### Finding the thickness of a film with (001) faces that gives SrS (rock salt) a chosen band gap

I tried to determine the thickness of a film with (001) faces at which SrS (rock salt) reaches a band gap of 2.84 eV, allowing a deviation of 0.01 eV. All runs were done with r2SCAN in VASP. Before these calculations, I had relaxed the crystal structures with PBEsol. The settings available to me were 9, 12, 14.9 and 17.9 Å, and no others.

For a starting point I chose 9 Å. This gave 2.94 eV. I began with the extreme setting, but the value it gave was too high. All remaining settings lay on one side of it. With 12 Å I obtained 2.88 eV. That step was in the right direction, though not large enough, so I kept going to 14.9 Å. There I got 2.84 eV. Since this lies within the tolerance, I took it as the final result and stopped.